Finding the strain along [111] under uniaxial stress that gives MgO (rock salt) a chosen minimum direct gap

Calculations with r2SCAN in Quantum ESPRESSO 7.5 are used to answer one question: at which strain along [111] under uniaxial stress does MgO (rock salt) reach a minimum direct gap of 5.23 eV, within 0.02 eV? These results rest on structures relaxed with PBEsol, which is another method than the one used here. Runs can only be made at 0, +1, +2 and +3 %.

Our first run is at 0 %. It yields 5.55 eV. The first setting tried was the outermost one available. The value it produced was too high. Only one direction is left open. The next run uses +1 % and returns 5.45 eV. A linear estimate from the last two runs puts the target at about +3.2 %. The closest setting we can use is +3 %, and it gives 5.22 eV. This meets the target of 5.23 eV within the tolerance. The search took three runs.

For reference, all of these runs are collected in the table that follows. They appear in the order in which they were carried out.

```
strain (%)  minimum direct gap (eV)
0                              5.55
1                              5.45
3                              5.22
```